Aim: find the pressure at which SrCdF4 (R-3m) has a band gap of 5.21 eV, within 0.02 eV, using r2SCAN+D3(BJ) in GPAW. Before these calculations, the crystal structures had been relaxed with PBEsol. The only available settings are 0, 4, 8 and 12 GPa.

A first run at 0 GPa yields 4.88 eV. The opening run took the outermost setting and fell short of the target. This leaves a single direction open. Moving to 8 GPa gives 5.20 eV. The target, 5.21 eV, is reached within tolerance, so the search ends here after two runs.